Target: a density of 8.08 g/cm³ for BaSrHf2O6 (P4/mmm), with a tolerance of 0.01 g/cm³. We vary the strain along [001] under uniaxial stress and calculate each case with PBEsol in VASP 6.6.1. The available runs are at -2.4, -1.2, 0, +1.2 and +2.4 % only.

We start at 0 % and get 8.02 g/cm³. So far the result is too low. The physics helps here: stretching a crystal usually lowers its density. Following that, we run −1.2 % and obtain 8.08 g/cm³. That is within the tolerance, so the search stops here.